# The minimum optical phonon frequency of TiGeC2 (P6_3mc) and the biaxial strain in the (0001) plane that delivers it

The question is simple: for which biaxial strain in the (0001) plane does the minimum optical phonon frequency of TiGeC2 (P6_3mc) come to 77 cm⁻¹, within a margin of 1 cm⁻¹? Calculations with LDA in VASP supply the answer. The calculations can only be run at a fixed set of settings, however: -0.8, 0, +0.8 and +1.6 %.

The opening run is made at -0.8 % and returns 73 cm⁻¹. The search began at an extreme setting, and the result came out too low. That leaves settings on one side only. Trying +0.8 % next gives 81 cm⁻¹.

If the last two results are joined by a straight line, the target lies at about 0.00 %. The nearest setting available, 0 %, gives 77 cm⁻¹. The result is within the tolerance, so the search finishes after three runs.